Our task is to find, among 15 crystals that contain germanium, a crystal whose effective hole mass is 2.696 mₑ, within 0.100 mₑ. Each candidate is calculated in turn with PBE, using VASP 6.6.1.

The minimum direct gap of each candidate is known from earlier calculations and is listed below.

```
candidate	structure	minimum direct gap (eV)
SrSiGe2S5	Cm	1.2
Ti2Pt2SiGe	P-4m2	0.9
ZnGeCl6	R-3	1.4
Ge4SnTe4S	Cm	0.4
Zn5GeO6	P3m1	0.8
ZrGe3Sn2O9	P-3m1	2.2
GeSnN2	R3m	1.5
ZrPtGe	half-Heusler	1.7
HfTi2GeO8	Imm2	1.5
Si6Ge	R3m	1.2
Zr2SiGeO8	Cmmm	1.2
HfSi4GeN8	Pm	2.8
Al2Ga2GeO8	Cm	2.7
MgZnSiGeO6	R3	3.4
ScInSiGeO7	P1	3.1
```

We let earlier results for crystals that contain germanium guide the choice. In those, a larger minimum direct gap mostly came with a larger effective hole mass. Our first candidate, Zr2SiGeO8, has an effective hole mass of 1.785 mₑ. The value lies below the target. Moving to a larger minimum direct gap, we calculate ZrGe3Sn2O9, whose minimum direct gap is 2.2 eV, and get 1.863 mₑ. We fall short of the target, so the next candidate is ScInSiGeO7, with a larger minimum direct gap of 3.1 eV. Its result is 2.165 mₑ. This is too low, so we turn to a crystal with a larger minimum direct gap: MgZnSiGeO6, whose minimum direct gap is 3.4 eV. It gives 2.663 mₑ. This is the crystal we were looking for, and the search ends here after four runs.